Which of 11 crystals of four elements has a maximum zone-centre phonon frequency without LO shift of 166.48 cm⁻¹, within 20.00 cm⁻¹? The maximum zone-centre phonon frequency without LO shift is calculated with PET-MAD-S 1.6+D3(BJ) in UPET 0.3.1, one candidate at a time. Candidates and their bulk modulus, known from earlier calculations:

```
candidate    structure  bulk modulus (GPa)
Al2Ga2InAs5         Cm                  66
ScAg2AsS4         P2/m                  78
Be2Cd2SeS3        Pmm2                  74
AlGa2Sb2As        Imm2                  58
YSc3In2N6         Pmm2                 190
Y2Sc3Al2N7         R3m                 195
Ca2Mg4Bi3Sb         Cm                  37
Li2BiSbO6           R3                 130
BiSb3Te5Se          Cm                  28
TiPtSe2S2           Cm                  41
InBPN             P3m1                 139
```

Guide for crystals of four elements, from earlier results: a higher bulk modulus mostly comes with a higher maximum zone-centre phonon frequency without LO shift. For AlGa2Sb2As, the first candidate, the result is 349.55 cm⁻¹. The result exceeds the target, so the search moves to a lower bulk modulus: Ca2Mg4Bi3Sb (37 GPa) yields 274.57 cm⁻¹. Above the target. A lower bulk modulus is tried with BiSb3Te5Se (28 GPa), which gives 176.73 cm⁻¹. With this result the search is complete: this crystal meets 166.48 cm⁻¹.